I looked for the share of Te replaced by Se at which the lattice parameter a of ZnCu2GeTe4 (I-4) hits 5.57 Å (tolerance 0.02 Å), using PBEsol in GPAW. Runs are only available at 0, 25, 50, 75 and 100 %.

First run at 50 %, result 5.77 Å.
Too high. With one point the direction is unclear, so a second run at 25 % gives 5.87 Å.
Drawing a straight line through the last two results gives about 100 %. At 100 %, the closest setting, the result is 5.57 Å.
That meets the target of 5.57 Å within the tolerance, so no further runs are needed.